The question is which strain along [001] under uniaxial stress brings the mean nearest-neighbour distance of Sc2Al2InN5 (I4/mmm) to 2.006 Å within 0.002 Å. I calculate this with MACE-MPA-0+D3(BJ) in MACE 0.3.16. Runs were possible only at -2, -1, 0, +1 and +2 %, so the answer is limited to these settings.

The run at 0 % comes first and gives 2.015 Å. So far the result is too high, and stretching a crystal usually moves its atoms apart. I therefore tried −2 % next and got 1.996 Å. The last two runs, joined by a straight line, point to about −0.9 %. I take −1 % as the nearest setting and obtain 2.005 Å. This falls within the tolerance, so I ended the search.